**Determination of the biaxial strain in the (001) plane at which AgAuSn8 (C222) attains a specified mean nearest-neighbour distance**

Calculations with PBEsol in VASP 6.6.1 are used to establish the biaxial strain in the (001) plane that gives AgAuSn8 (C222) a mean nearest-neighbour distance of 2.8624 Å, to within 0.0004 Å. The available settings are restricted to -1.5, -0.75, 0, +0.75 and +1.5 %.

The first run, at 0 %, gives 2.8600 Å. The current value being too low, the next setting is taken on the side indicated by the fact that stretching a crystal usually moves its atoms apart. At +1.5 %, 2.8651 Å is found. A linear estimate from the last two results places the target near +0.71 %. The closest setting available is +0.75 %, which yields 2.8624 Å. The target of 2.8624 Å is thus reached within the tolerance, and the search ends here.

All runs are summarised in the following table, in chronological order.

```
strain (%)  mean nearest-neighbour distance (Å)
0                                        2.8600
1.5                                      2.8651
0.75                                     2.8624
```